## Reaching a target mean nearest-neighbour distance in KLuS2 (R-3m) by varying the biaxial strain in the (10-10) plane

To find the biaxial strain in the (10-10) plane at which KLuS2 (R-3m) has a mean nearest-neighbour distance of 2.7733 Å, within 0.0030 Å, a series of r2SCAN calculations was run in the unnamed code. Only the settings -3, -1.5, 0, +1.5 and +3 % were available for the runs.

We start at 0 %, where the calculation yields 2.8212 Å. At this point the result is too high. It is known that stretching a crystal usually moves its atoms apart. This points the search toward −3 %, where the value is 2.7754 Å. This is within the tolerance of the target, so the search ends here.